The biaxial strain in the (100) plane required for HfO2 (Pbca) to have a volume per atom of 11.756 Å³, within a tolerance of 0.020 Å³, is found through a series of SevenNet-0 calculations in SevenNet. Calculations are available only at the settings -0.8, 0, +0.8 and +1.6 %.

A first calculation at -0.8 % yields 11.541 Å³.

Physical reasoning fixes the next step. The present value is too low, and stretching a crystal usually gives it more volume, so the search continues with 0 %, giving 11.650 Å³.

The last two runs, joined by a straight line, point to roughly +0.78 %. At +0.8 %, the closest setting that can be used, the result is 11.755 Å³.

This satisfies the tolerance, which concludes the search.